The task is to find, among 12 crystals that contain gallium, a crystal with a minimum direct gap of 2.66 eV, within 0.10 eV. Each candidate is calculated in turn with LDA in SIESTA 5.4.2.

For each candidate, the volume per atom is known from earlier calculations and appears below.

```
candidate           volume per atom (Å³)
YGa2InO6 (R3)                     10.974
Ga3In2N5 (R3m)                    12.787
GaN (rock salt)                    9.298
Ga4Te2SeS (P3m1)                  25.738
GaAlAs2 (R3m)                     22.607
Al2GaAs3 (Imm2)                   22.631
Al2GaIn3Sb6 (Cm)                  31.206
AlGa2SbAs2 (I-4m2)                24.343
Ga2Sb2As3P (Pm)                   25.409
LiGaTe2 (I-42d)                   28.702
Al2GaInN4 (P2/m)                   9.554
AlGa5As6 (P3m1)                   22.497
```

Earlier results for crystals that contain gallium show that those with a larger volume per atom mostly have a smaller minimum direct gap. We use this to guide the choice.

Our first calculation is for Al2GaIn3Sb6, and it gives a minimum direct gap of 0.16 eV. That is too low, so the next candidate should have a smaller volume per atom: YGa2InO6, with 10.974 Å³. It gives 2.70 eV. This is close enough, so the search ends with this crystal after two runs.